### Finding the share of Si replaced by Ge at which Si (diamond) reaches a target mean nearest-neighbour distance

For Si (diamond), the aim is to find the share of Si replaced by Ge at which the mean nearest-neighbour distance comes to 2.3574 Å, within 0.0050 Å, using PET-MAD-S 1.6 calculations in UPET. Within this work, runs are possible at 0, 37.5, 50, 87.5 and 100 % and at no other settings.

Starting at 87.5 %, the calculation gives 2.4297 Å.
Since the value is too high and one run alone cannot show the direction, a second run follows at 37.5 %, giving 2.3772 Å.
Moving on in the same direction, the next run is at 0 % and gives 2.3577 Å.
This is within the tolerance, so the search ends here.

The table below lists all runs described above, in the order in which they were carried out.

| share replaced (%) | mean nearest-neighbour distance (Å) |
|---|---|
| 87.5 | 2.4297 |
| 37.5 | 2.3772 |
| 0 | 2.3577 |